### Finding a target shear modulus within crystals that contain gallium

Here 12 crystals that contain gallium are searched for a shear modulus of 34.10 GPa, within 4.00 GPa. PBE runs in VASP take them one after another. Candidates and their volume per atom, from earlier calculations:

\begin{tabular}{lrr}
\hline
candidate & structure & volume per atom (Å³) \\
\hline
Al3Ga2Sb3As2 & Cm & 27.44 \\
Al4GaN5 & C2/m & 8.69 \\
Al2Ga2SbAs2P & Amm2 & 24.47 \\
GaCuO2 & P6\_3/mmc & 11.44 \\
YAlGaN3 & Cm & 13.08 \\
Al2GaIn2Sb5 & R3m & 32.64 \\
Al3Ga2As2P3 & Imm2 & 21.91 \\
GaBi & P4/mmm & 26.72 \\
AlGaO3 & R32 & 9.42 \\
GaCo4AuS8 & F-43m & 16.27 \\
AlGa2As3 & I-4m2 & 23.68 \\
ScGaCu2O4 & P-3m1 & 12.30 \\
\hline
\end{tabular}

Earlier results for crystals that contain gallium show that a larger volume per atom mostly goes with a lower shear modulus. This guides the choice.

First up: GaCo4AuS8. Result: 49.93 GPa. Too high. A crystal with a larger volume per atom comes next: AlGa2As3, at 23.68 Å³. It gives 40.37 GPa. Joining the last two results by a straight line points to a volume per atom of roughly 28.54 Å³. Al3Ga2Sb3As2 lies nearest with 27.44 Å³ and yields 32.29 GPa. The search ends here, after three runs. This crystal is the one sought.